## A crystal with a set bulk modulus among crystals of three elements

Which of 11 crystals of three elements has a bulk modulus of 74.2 GPa, within 8.0 GPa? The bulk modulus is calculated for one candidate at a time, with PET-OMAD-S in UPET. The formation energy of each candidate is known from earlier calculations. The table below lists them.

| candidate | structure | formation energy (eV/atom) |
|---|---|---|
| ZrCu2N2 | P-3m1 | -0.520 |
| TlSbTe2 | R-3m | -0.200 |
| HfTi3B8 | P6/mmm | -1.090 |
| Zn2SeS | R3m | -0.740 |
| HfTi3N4 | Pm-3m | -1.931 |
| GaAgTe2 | I-42d | -0.213 |
| Li4AsI | I4/mmm | -0.582 |
| Sc3GaN4 | Pm-3m | -1.559 |
| Al8As7P | Pm | -0.446 |
| Zr4C3N | Pm-3m | -1.248 |
| SrZn2As2 | P-3m1 | -0.657 |

Among crystals of three elements, a higher formation energy mostly goes with a lower bulk modulus. This is known from earlier results. The search uses it to pick candidates.

GaAgTe2 is calculated first. It gives 46.0 GPa.

Too low. So the next pick has a lower formation energy. ZrCu2N2, with -0.520 eV/atom, gives 177.9 GPa.

Too high. So the next pick has a higher formation energy. Al8As7P, with -0.446 eV/atom, gives 69.2 GPa.

The target was 74.2 GPa. This crystal meets it. No further candidates are needed.